**A target effective electron mass among crystals of three elements**

Calculations with GLLB-SC in GPAW 26.7.0 are used, one candidate at a time, to find which of 12 crystals of three elements has an effective electron mass of 0.28 mₑ to within 0.02 mₑ. All calculations start from structures relaxed earlier with PBEsol. For each candidate, the minimum direct gap is already known from earlier calculations and is given in the following table.

| candidate | minimum direct gap (eV) |
|---|---|
| Si3Ge3N8 (R3) | 4.916 |
| GaIn3P4 (Amm2) | 1.367 |
| SiGe5C6 (P31m) | 1.208 |
| Zn2HgS3 (I-4m2) | 2.024 |
| TiCdN2 (R-3m) | 2.363 |
| BPO4 (I-4) | 11.816 |
| Zn5Te4Se (I-4) | 2.074 |
| Cd2PI (P3m1) | 0.790 |
| Mg2PI (R-3m) | 3.151 |
| ZnPb2Se3 (P3m1) | 2.094 |
| Cd2HgF6 (Immm) | 4.648 |
| CaZn2P2 (P-3m1) | 1.675 |

Among crystals of three elements, a larger minimum direct gap has mostly gone with a larger effective electron mass in earlier results, and the choice of candidates follows this.

The first candidate is TiCdN2, with an effective electron mass of 1.21 mₑ.

The result is too high, so the next candidate should have a smaller minimum direct gap: Cd2PI, at 0.790 eV, which gives 0.14 mₑ.

According to a linear estimate from the last two results, the target lies at a minimum direct gap of about 0.996 eV. Among those left, SiGe5C6 is nearest (1.208 eV) and gives 0.34 mₑ.

After three runs, the search ends without a match. Going by the results so far and the rule that guided the search, the wanted crystal should have a minimum direct gap between 0.790 eV and 1.208 eV, yet none of the untried candidates falls in that range. The closest result was that of SiGe5C6, with 0.34 mₑ.